The aim is to find, among 14 crystals of four elements, a crystal with a band gap of 2.70 eV, allowing 0.20 eV. Calculations with r2SCAN+rVV10 in the unnamed code are done for one candidate after another.

Earlier calculations provide the formation energy for all of the candidates, summarised in the table that follows.

| candidate | structure | formation energy (eV/atom) |
|---|---|---|
| Y5Sc3In4N12 | I-4m2 | -1.37 |
| SrZr2PbO6 | Pmm2 | -3.19 |
| GaIn2AsP2 | Cc | -0.39 |
| Mg5TeSe3S | Imm2 | -1.40 |
| Y2ZnNiO6 | R-3 | -2.60 |
| ZrTiPb2O6 | Fm-3m | -2.66 |
| ReWTeS3 | P2_1/m | -0.52 |
| Al2In4PN5 | P3m1 | -0.38 |
| ScInGe2S5 | P3m1 | -0.92 |
| SiSn2PbO8 | P2 | -1.86 |
| TaPb2BiO6 | Amm2 | -1.86 |
| AlGa2SbAs2 | Pm | -0.37 |
| Li2TaNbO6 | R-3 | -2.89 |
| Sr2HfSnO6 | Fm-3m | -3.12 |

Among crystals of four elements, a higher formation energy has mostly gone together with a smaller band gap in earlier results, and the search makes use of this. The search starts with ScInGe2S5, whose band gap is found to be 0.00 eV. That falls short of the target, which points to a lower formation energy. The next candidate is Li2TaNbO6 (-2.89 eV/atom), and it yields 3.33 eV. The last two results, joined by a straight line, point to a formation energy of about -2.52 eV/atom. We take Y2ZnNiO6, whose formation energy of -2.60 eV/atom is closest, and obtain 1.62 eV. Fitting a straight line to the last two results places the target at a formation energy of about -2.78 eV/atom. Among those left, ZrTiPb2O6 with -2.66 eV/atom comes closest, and the calculation returns 2.74 eV. Since this result falls within the tolerance, this is the crystal that was sought, found after four runs.